# Pressure needed for the target shortest interatomic distance of SnSe (GeS type)

Using PBEsol in the unnamed plane-wave code, we search for the pressure at which the shortest interatomic distance of SnSe (GeS type) equals 2.598 Å within 0.010 Å. The available settings are limited to -1, 0, 1.8, 4.2, 9, 18, 30, 45 and 60 GPa.

Run 1 at 0 GPa gives 2.730 Å. The value so far is too high. Since pressure usually brings the atoms closer together, the next run used 18 GPa, which gave 2.628 Å. Right direction, too short a step. We continue to 30 GPa and get 2.580 Å. The search ends without a match. Between the neighbouring settings 18 GPa and 30 GPa the result crosses 2.598 Å, but neither falls within tolerance. 30 GPa comes closest, with 2.580 Å, and a straight line between the two gives about 25.5 GPa.